A maximum atomic spin moment of 1.90 μB, within 0.08 μB, is looked for among 11 crystals that contain palladium. Candidates are calculated singly with PBE in FLEUR.

Values of density of states near the Fermi level, known for each candidate from previous calculations, are summarised in the following table.

| candidate | structure | DOS within 0.2 eV of the Fermi level (states/eV per atom) |
|---|---|---|
| CoPd | WC type | 1.062 |
| MnPd | NiAs type | 0.661 |
| MnCoPd2 | Pmmm | 0.826 |
| CrPd3 | R-3m | 1.215 |
| Fe2Pd3 | I4/mmm | 0.968 |
| FeNiPdPt | Cmmm | 1.017 |
| Zn2FePd | P4/mmm | 0.484 |
| MnFePd2 | I-4m2 | 0.674 |
| Fe5Pd | P-3m1 | 0.995 |
| MnFeCo3Pd3 | P4mm | 0.945 |
| CoNiPd2 | Pmm2 | 1.094 |

Previous calculations on crystals that contain palladium mostly show a smaller maximum atomic spin moment for those with a higher density of states near the Fermi level. The search was guided accordingly.

The search is started with FeNiPdPt. Its maximum atomic spin moment is found to be 3.08 μB. Since the value is too high, a higher density of states near the Fermi level is looked for. CrPd3 (1.215 states/eV per atom) is chosen and gives 0.93 μB. Following a straight line through the last two results, a density of states near the Fermi level of about 1.126 states/eV per atom should fit. CoNiPd2, with 1.094 states/eV per atom, is the nearest remaining and gives 2.03 μB. Search outcome: no match. According to the guiding rule and the values computed so far, the wanted crystal should have a density of states near the Fermi level in the range 1.094 states/eV per atom to 1.215 states/eV per atom. No candidate left untested falls within this range. The closest value, 2.03 μB, was given by CoNiPd2.